**Selecting a crystal from crystals that contain zinc by its band gap**

Among 9 crystals that contain zinc, we seek one whose band gap equals 2.7 eV within 0.1 eV, evaluating the candidates one after another with SCAN in VASP. All structures had previously been relaxed with PBEsol, a different method from the one used for the properties.

Each candidate's mean atomic mass, already known, appears in the table below.

\begin{tabular}{lr}
\hline
candidate & mean atomic mass (u) \\
\hline
Mn2ZnS3 (Immm) & 45.2 \\
ZnCdSi2O6 (R3) & 33.0 \\
Na2Zn2S3 (P2\_1/c) & 39.0 \\
Mg3Zn4CdO8 (Pm) & 35.9 \\
MgZnAl4O8 (F-43m) & 23.3 \\
ZnCdTe2 (R3m) & 108.2 \\
LaZnNi4 (P-6m2) & 73.2 \\
ZnGeSeC (I2\_12\_12\_1) & 57.2 \\
Zn3SbP (Pmm2) & 69.8 \\
\hline
\end{tabular}

Since earlier results for crystals that contain zinc show a higher mean atomic mass mostly accompanying a smaller band gap, the search among them relied on this tendency.

Starting with ZnGeSeC, the calculated band gap is 0.3 eV.

With the result too low, the search moves to MgZnAl4O8, whose mean atomic mass of 23.3 u is lower, and obtains 5.2 eV.

The straight line through the last two points reaches the target at a mean atomic mass near 40.6 u, and Na2Zn2S3, whose mean atomic mass of 39.0 u is closest among those left, yields 2.7 eV.

This is the crystal that was sought, and the search ends here.